A search over pressure for a chosen density of CdCu2WO4 (I4mm)

For CdCu2WO4 (I4mm), the question was at which pressure its density would equal 8.439 g/cm³, to within 0.100 g/cm³. Runs with PBEsol in VASP 6.6.1 were made to answer it. Only the settings 0, 4, 8 and 16 GPa were available for the runs.

The first value obtained, at 0 GPa, was 6.365 g/cm³.

At this stage the result was too low. It is known that pressure raises the density, so the search moved to 8 GPa. There the value was 8.384 g/cm³. This met the target within the tolerance, which concluded the search.